Among 12 films that contain niobium, which has an electron affinity of 4.10 eV, within 0.10 eV? We calculate the electron affinity for one candidate after another with PBEsol in SIESTA 5.4.2. The table lists the band gap of every candidate, taken from earlier calculations.

\begin{tabular}{lrrr}
\hline
candidate & crystal structure & film & band gap (eV) \\
\hline
Nb2SeCO2(100) & P2\_1 & 10.9 Å & 0.578 \\
Li2TaNbO6(010) & Amm2 & 6.6 Å & 3.901 \\
Li2NbBiO6(11-20) & R-3 & 10.4 Å & 0.860 \\
HfNb2O6(001) & P4\_2/mnm & 4.5 Å & 1.612 \\
Li2NbSbO6(11-20) & R-3 & 10.3 Å & 2.106 \\
LaNbSi2O8(100) & I-4m2 & 10.3 Å & 2.434 \\
LaNbO4(001) & I4\_1/a & 5.9 Å & 4.014 \\
LuNbO4(001) & P2/c & 7.8 Å & 3.413 \\
LiNbO3(11-20) & R3c & 10.3 Å & 3.036 \\
CsNbF6(11-20) & R-3 & 4.0 Å & 5.633 \\
Na2TaNbO6(11-20) & R-3 & 8.2 Å & 2.429 \\
Ba2LaNbO6(010) & C2/m & 9.1 Å & 2.253 \\
\hline
\end{tabular}

Among films that contain niobium, a larger band gap mostly goes with a smaller electron affinity, according to earlier results. The search uses this rule.

Start with Nb2SeCO2(100). The result is 5.84 eV.

The result exceeds the target. We therefore choose LaNbSi2O8(100), whose band gap is larger (2.434 eV), and obtain 4.45 eV.

A linear estimate based on the last two runs points to a band gap of about 2.901 eV. LiNbO3(11-20), at 3.036 eV, is the nearest remaining choice and gives 3.90 eV.

Result: no crystal found. The target was 4.10 eV, and by the guiding rule the band gap of a suitable crystal should lie between 2.434 eV and 3.036 eV. None of the candidates not yet tried has band gap in this interval. The nearest value obtained was 3.90 eV, for LiNbO3(11-20).